Tuning the volume per atom of Co2Ni2As3P (Pmm2) by pressure

For Co2Ni2As3P (Pmm2), we need the pressure at which its volume per atom comes to 12.90 Å³ within 0.06 Å³. We find it with PET-MAD-S 1.6 runs in UPET. The available settings are 0, 5, 10, 15 and 20 GPa, and runs are limited to these.

Starting at 20 GPa, the calculation yields 12.02 Å³. Next comes 10 GPa, chosen because pressure lowers the volume per atom and the value so far is too low. This run gives 12.56 Å³. The linear estimate from the last two runs is about 3.7 GPa. At 5 GPa, the nearest setting available, the result is 12.90 Å³. Since this falls within the tolerance, no further run is needed.

The runs described above are listed below in the order they were made.

```
pressure (GPa)  volume per atom (Å³)
20                             12.02
10                             12.56
5                              12.90
```